Target: a volume per atom of 17.2 Å³ for K3NaTe2O6 (P-3), within 0.1 Å³, to be reached by adjusting the biaxial strain in the (0001) plane. Runs use r2SCAN+D4 in VASP. The settings open to us are limited to -3.6, -2.4, -1.2 and 0 %.

The first run, at -3.6 %, gives 16.9 Å³. Current result too low, and stretching a crystal usually gives it more volume, so the search moves to -1.2 %. Result: 17.6 Å³.

Drawing a straight line through the last two results puts the target near -2.6 %. Next run at -2.4 %, the nearest available, gives 17.2 Å³. The search ends with this run, as the result lies within the tolerance.